Tuning the mean nearest-neighbour distance of Si2GeSn (P3m1) by strain along [0001] under uniaxial stress

Target: a mean nearest-neighbour distance of 2.463 Å for Si2GeSn (P3m1), within 0.002 Å. I vary the strain along [0001] under uniaxial stress and calculate with PBE, using VASP. My choice is limited to -3, -2, -1 and 0 %.

Starting point 0 %. Result: 2.485 Å.
The value so far is too high. Since stretching a crystal usually moves its atoms apart, I moved to −1 %, which gave 2.477 Å.
From a straight line through the last two runs: about −2.7 %. Next run at −3 %, the closest I can use. Result: 2.457 Å.
Drawing a straight line through the last two results, I expect the target at about −2.4 %. At −2 %, the nearest setting, the result is 2.467 Å.
The search ends without a match. −3 % and −2 % are neighbouring settings whose results bracket 2.463 Å, yet both miss the tolerance. I keep −2 % as the closest, at 2.467 Å. Interpolating linearly, 2.463 Å would be reached at about −2.4 %.

Below are all runs, in the order in which I ran them.

\begin{tabular}{lr}
\hline
strain (\%) & mean nearest-neighbour distance (Å) \\
\hline
0 & 2.485 \\
-1 & 2.477 \\
-3 & 2.457 \\
-2 & 2.467 \\
\hline
\end{tabular}